Target: a lattice parameter c of 8.188 Å for BaZrN2 (P4/nmm), within 0.020 Å. Setting varied: pressure. Method: PBEsol in the unnamed plane-wave code. Only the settings 0, 4, 8, 12 and 16 GPa can be used here, so any value in between has to be judged from these runs.

A first calculation at 16 GPa returns 7.863 Å. At this point the result is too low. It is known that pressure usually shortens the lattice parameters. Following that, the next run uses 12 GPa, and the value there is 7.954 Å. The last two runs suggest, by a straight line, a setting of about 1.7 GPa. At 0 GPa, the closest available, the result is 8.317 Å. Drawing a straight line through the last two results, the target falls at about 4.3 GPa. The nearest setting we can use is 4 GPa. It gives 8.176 Å. This falls inside the tolerance, so no further runs are needed. In total the search took four runs.